Target: density of BaCdPF (P4/nmm) equal to 5.90 g/cm³, tolerance 0.01 g/cm³. Variable: biaxial strain in the (001) plane. Method: LDA. Program: VASP. Runs are available only at the following settings: 0, +1.5, +3 and +4.5 %.

Run 1, at 0 %: 5.97 g/cm³. As stretching a crystal usually lowers its density, a value that is too high indicates on which side to continue. The next run uses +1.5 % and yields 5.90 g/cm³. The search is terminated: the tolerance is satisfied after two runs.